Among 10 oxygen vacancies, the aim is a defect formation energy of 4.075 eV within 0.080 eV. Candidates are calculated one after another with PBEsol in VASP 6.6.1. Known values of maximum shift of a host atom, from earlier calculations, are collected in the table below for all candidates.

\begin{tabular}{lrrr}
\hline
candidate & crystal structure & defect & max. shift of a host atom (Å) \\
\hline
MgZn2O3 & Pmm2 & O vacancy (site 4 of 4), cell of 23 atoms & 0.21 \\
GeO2 & P3\_121 & O vacancy, cell of 26 atoms & 0.36 \\
NbIr2WO8 & Cmmm & O vacancy (next to 2 Ir and 1 Nb), cell of 23 atoms & 0.15 \\
ZrHfTa2O8 & Pm & O vacancy (next to 1 Hf, 1 Ta and 2 Zr), cell of 23 atoms & 0.16 \\
SiGeN2O & P2\_1 & O vacancy, cell of 29 atoms & 0.37 \\
HfGe2SnO8 & Cmm2 & O vacancy (site 4 of 4), cell of 23 atoms & 0.45 \\
IrRuW2O8 & Cmm2 & O vacancy (site 1 of 4), cell of 23 atoms & 0.46 \\
Sc4SnO8 & C2/m & O vacancy (next to 2 Sc and 1 Sn), cell of 25 atoms & 0.27 \\
MgSiO3 & C2/m & O vacancy (next to 1 Si), cell of 29 atoms & 0.16 \\
Ti3NbO8 & P2/m & O vacancy (site 2 of 4), cell of 23 atoms & 0.35 \\
\hline
\end{tabular}

In earlier results for oxygen vacancies, those with a larger maximum shift of a host atom were mostly the ones with a lower defect formation energy. This is used to pick the next candidate.

For the O vacancy in Ti3NbO8, the first candidate, the result is 5.349 eV.

The next candidate, the O vacancy in HfGe2SnO8, has a larger maximum shift of a host atom (0.45 Å), as the last result was too high. It gives 4.125 eV.

That is close enough to 4.075 eV, so the search stops after two runs.